Among 12 crystals that contain yttrium, one with a density of states near the Fermi level of 0.105 states/eV per atom, within 0.020 states/eV per atom, is to be found. Candidates are calculated one by one with r2SCAN in GPAW.

From earlier calculations we already know the mean nearest-neighbour distance of every candidate. These values are collected in the following table.

```
candidate,structure,mean nearest-neighbour distance (Å)
YP,CsCl type,3.008
YMg2AsC,P4mm,2.328
LiY2Pt,Heusler,3.049
YBi,rock salt,3.161
YMg2SbC,P4/mmm,2.457
LaYMgOs,F-43m,3.139
Y3InP4,Pm-3m,2.832
LuYAgOs,F-43m,2.988
YInCu2,Heusler,2.856
YCu,CsCl type,2.999
YGa6,Pm-3m,2.565
LuYMgOs,F-43m,3.024
```

Among crystals that contain yttrium, a larger mean nearest-neighbour distance mostly goes with a higher density of states near the Fermi level, according to earlier results. This helps us choose the next candidate.

Starting with LuYAgOs, we find a density of states near the Fermi level of 0.507 states/eV per atom. Since the value is too high, we look for a smaller mean nearest-neighbour distance. YGa6, at 2.565 Å, gives 0.624 states/eV per atom. Contrary to the rule of thumb, YGa6 takes us further from the target. Other factors besides the mean nearest-neighbour distance must play a role, and we carry on. Since the value is too high, we look for a smaller mean nearest-neighbour distance. YMg2AsC, at 2.328 Å, gives 0.060 states/eV per atom. This is too low, so we turn to a crystal with a larger mean nearest-neighbour distance: YMg2SbC, with 2.457 Å. It gives 0.095 states/eV per atom. That matches the target of 0.105 states/eV per atom, and the search is complete.